Which of 11 crystals that contain gallium has a mean nearest-neighbour distance of 2.6105 Å, within 0.0300 Å? To find out, we calculate the mean nearest-neighbour distance with LAK in VASP for one candidate after another. The table below gives the mean atomic mass of every candidate, which is known beforehand.

| candidate | mean atomic mass (u) |
|---|---|
| Sr2TaGaO6 (Fm-3m) | 52 |
| GaAlSb2 (P-4m2) | 85 |
| GaAlN2 (Pmn2_1) | 31 |
| Ga3Ir4Si (Im-3m) | 126 |
| Li2GaIr (F-43m) | 69 |
| GaB2PN2 (P3m1) | 25 |
| GaInAsN (Pm) | 68 |
| GaN (zinc blende) | 42 |
| Al2GaP3 (P3m1) | 36 |
| GaAlP2 (R3m) | 40 |
| VGa (P4/mmm) | 60 |

For crystals that contain gallium, earlier results suggest that a higher mean atomic mass usually comes with a larger mean nearest-neighbour distance, and the search follows this.

The search begins with GaAlN2, and the result is 1.9088 Å.

Too low. Moving to a higher mean atomic mass, the search takes Li2GaIr, at 69 u, which returns 2.5955 Å.

This crystal meets the target of 2.6105 Å, and the search stops after two runs.